Which pressure gives WSe2 (P6_3/mmc) the wanted lattice parameter a?

Here I looked for the pressure that gives WSe2 (P6_3/mmc) a lattice parameter a of 3.23 Å, allowing a deviation of 0.01 Å. All runs used PBE+D3(BJ) in VASP 6.6.1. Keep in mind that we can only run the calculations at 0, 1.5, 3 and 6 GPa, so the answer has to be one of those settings.

At 0 GPa, the starting point, the result is 3.28 Å. The current result is too high, and pressure usually shortens the lattice parameters. Putting those two together, the next setting to try was 3 GPa. It gave 3.25 Å. From the last two runs, a linear estimate gives about 5.0 GPa. Taking the nearest available setting, 6 GPa, the result is 3.22 Å. Since this is within the tolerance, the search is finished, with three runs in total.